### AlGaS3 (Cm): adjusting share of S replaced by Se to reach a chosen formation energy

Goal: find the share of S replaced by Se at which the formation energy of AlGaS3 (Cm) reaches -0.6553 eV/atom, within 0.0100 eV/atom. We run PET-OMAD-S calculations in UPET 0.3.1. The setup allows runs at 0, 33.3, 50, 83.3 and 100 % and at no other settings.

The run at 50 % gives -0.7288 eV/atom.

Below target, direction unknown. Second run at 83.3 %: -0.6547 eV/atom.

That lies close enough to -0.6553 eV/atom, and the search ends after two runs.